# Search among crystals of three elements for a target minimum direct gap

Among 9 crystals of three elements, one with a minimum direct gap of 1.511 eV within 0.200 eV is sought. PBEsol calculations in VASP treat one candidate at a time.

For each candidate, the formation energy is known from earlier calculations:

| candidate | structure | formation energy (eV/atom) |
|---|---|---|
| HfNF | half-Heusler | −2.4775 |
| InTlS2 | R-3m | −0.5427 |
| WSeO6 | P2_1 | −1.1818 |
| Cs2ZrBr6 | Fm-3m | −1.8328 |
| CsBrF6 | R-3 | −1.6329 |
| K2AuP | Cmcm | −0.4729 |
| AlPO4 | P2_1 | −2.7271 |
| RbCaSb | P4/nmm | −0.8052 |
| CaBeO2 | I-42d | −2.7831 |

Earlier results for crystals of three elements show that those with a higher formation energy mostly have a smaller minimum direct gap. This trend guides the choice of candidates, and it applies only to crystals of three elements. Starting with K2AuP, the calculated minimum direct gap is 0.827 eV. Below target, so a lower formation energy is needed. InTlS2, at −0.5427 eV/atom, gives 1.019 eV. This is too low, so a crystal with a lower formation energy is next: RbCaSb, with −0.8052 eV/atom. It gives 1.746 eV. Search ended without a match. The results so far and the search rule place the wanted crystal at a formation energy between −0.8052 eV/atom and −0.5427 eV/atom, but none of the untried candidates falls in that range. The closest result was that of RbCaSb, at 1.746 eV.